The density of Fe2Ni3Pt3 (Cmmm) and the strain along [010] under uniaxial stress needed to reach a given value

We now ask at which strain along [010] under uniaxial stress the density of Fe2Ni3Pt3 (Cmmm) reaches 13.68 g/cm³, to within 0.01 g/cm³, and we answer this with calculations using MACE-MPA-0 in MACE. The calculations, however, can be carried out only at -3, -1.5, 0, +1.5 and +3 %, so any answer has to come from among these settings.

Our first run is made at 0 % and returns 13.73 g/cm³. So far the result is too high. Physics tells us that stretching a crystal usually lowers its density, and following that hint we move to +1.5 %, where the value comes out at 13.68 g/cm³. Since this is within the tolerance of the target, the search ends at this point.